Using GPAW and PBE, the surface energy of 13 films that contain indium is calculated one candidate at a time until a value of 0.253 J/m² within 0.020 J/m² is found. The table below lists the mean nearest-neighbour distance of each candidate, taken from earlier calculations.

\begin{tabular}{lrrr}
\hline
candidate & crystal structure & film & mean nearest-neighbour distance (Å) \\
\hline
In2Bi(11-20) & P6\_3/mmc & 8.3 Å & 3.19 \\
Ga2InSbAs2(11-20) & P3m1 & 4.3 Å & 2.52 \\
InTl(110) & Imma & 11.3 Å & 3.31 \\
In2TeS(100) & Pmn2\_1 & 6.4 Å & 2.63 \\
Al2InP2N(11-20) & P3m1 & 5.6 Å & 2.18 \\
Al2In2BP5(010) & Cm & 5.8 Å & 2.24 \\
In2CS(11-20) & R3m & 7.7 Å & 2.26 \\
Al2InSb3(11-20) & P3m1 & 9.0 Å & 2.71 \\
Al3In(100) & I4/mmm & 8.4 Å & 2.97 \\
AlIn2As2P(11-20) & P3m1 & 8.4 Å & 2.51 \\
InN(11-20) & wurtzite & 5.4 Å & 2.11 \\
LiIn2(0001) & CdI2 type & 14.4 Å & 3.05 \\
InSb2P3(11-20) & P-6m2 & 7.0 Å & 2.52 \\
\hline
\end{tabular}

For films that contain indium, earlier results indicate that the surface energy is mostly lower where the mean nearest-neighbour distance is larger. Candidates are chosen accordingly.

The surface energy of In2TeS(100), taken first, comes out as 0.288 J/m². With the result too high, Al2InSb3(11-20) is calculated next, as its mean nearest-neighbour distance of 2.71 Å is larger. The value obtained is 0.439 J/m². The result for Al2InSb3(11-20) moved away from the target, against the rule of thumb, so the mean nearest-neighbour distance is not all that counts. The search is continued. As the last value lies above the target, Al3In(100), with a larger mean nearest-neighbour distance of 2.97 Å, follows. It yields 0.638 J/m². Contrary to the rule of thumb, the value for Al3In(100) lies further from the target. The mean nearest-neighbour distance is therefore not the only factor, and the search goes on. A larger mean nearest-neighbour distance is sought because the last value is too high. The candidate InTl(110) (3.31 Å) is taken and gives 0.262 J/m². With 0.262 J/m², InTl(110) meets the target of 0.253 J/m² after four runs.